**The biaxial strain in the (001) plane needed for a chosen volume per atom in MgW (Cmmm)**

Target: a volume per atom of 16.64 Å³ for MgW (Cmmm), with a tolerance of 0.04 Å³. We vary the biaxial strain in the (001) plane and calculate each case with PBEsol in GPAW. The available runs are at -1.5, -0.75, 0, +0.75 and +1.5 % only.

We start at +0.75 % and get 16.82 Å³.

The value so far is too high. Since stretching a crystal usually gives it more volume, the next setting to try is 0 %, and it gives 16.63 Å³. This is close enough to 16.64 Å³, within the tolerance. The search ends after two runs.